The runs below search 9 crystals of space group R-3m for one with a band gap of 0.691 eV, within 0.100 eV. Candidates are taken in turn, and each is calculated with LDA in Elk 10.4.9. The calculations start from crystal structures that had previously been relaxed with PBEsol. The known mean atomic masses of the candidates are given in the table that follows.

| candidate | mean atomic mass (u) |
|---|---|
| NbW4 | 165.65 |
| ScOF | 26.65 |
| NaSbTe2 | 99.99 |
| RbScS2 | 48.64 |
| Cd2SeS | 83.96 |
| Pb2SeS | 131.36 |
| InSb | 118.29 |
| RbYS2 | 59.62 |
| RbLaS2 | 72.12 |

In earlier results for crystals of space group R-3m, a smaller band gap mostly appears together with a higher mean atomic mass, and the search used this relation to decide which candidates to calculate. The search starts with InSb, whose band gap comes out at 0.000 eV. The result is too low. A crystal with a lower mean atomic mass is chosen next, namely NaSbTe2, with 99.99 u, and the calculation gives 0.635 eV. This crystal is therefore the one the search was looking for, found after two runs.